**NbAlO4 (P-4m2): the lattice parameter c as a function of the pressure**

The task is to determine the pressure that brings the lattice parameter c of NbAlO4 (P-4m2) to 5.002 Å ± 0.010 Å, by calculations with PBEsol in Quantum ESPRESSO. Results can be obtained at 0, 5, 10 and 20 GPa, but not at intermediate settings.

Run one is made at 0 GPa and gives 5.126 Å.
It is established that pressure usually shortens the lattice parameters. With the value so far too high, the search continues at 10 GPa. The result is 5.003 Å.
With the target at 5.002 Å, the result falls within the tolerance. The search therefore stops.